**The lattice parameter a of TiSn3Se6S2 (P3m1) as a function of pressure**

Problem: determine the pressure that gives TiSn3Se6S2 (P3m1) a lattice parameter a of 3.71 Å ± 0.01 Å. Method: PBE+D3(BJ), as run in VASP. Only the settings 0, 1.5, 3 and 4.5 GPa can be computed.

A first calculation at 0 GPa gives 3.73 Å. The value so far is too high. Since pressure usually shortens the lattice parameters, the next setting is 3 GPa, which gives 3.69 Å.

A linear estimate gives about 1.5 GPa. The next run uses the nearest available setting, 1.5 GPa, and yields 3.71 Å. Since this value is within the tolerance, no further run is needed. In total, the search took three runs.